At which biaxial strain in the (0001) plane does the minimum direct gap of Li2TaNbS6 (R3) come to 1.905 eV, within 0.008 eV? We answer this with HSE06@PBE calculations in GPAW 26.7.0. The crystal structures were relaxed beforehand with PBE. The available settings are limited to -2, -1, 0, +1 and +2 %.

At 0 %, the first run gives 1.821 eV. The value is too low, but a single run cannot tell which way to move. At -1 % we get 1.778 eV. The last two runs, joined by a straight line, point to about +2.0 %. The nearest setting available is +2 %, which gives 1.900 eV. The result meets the target of 1.905 eV within tolerance, and the search is complete.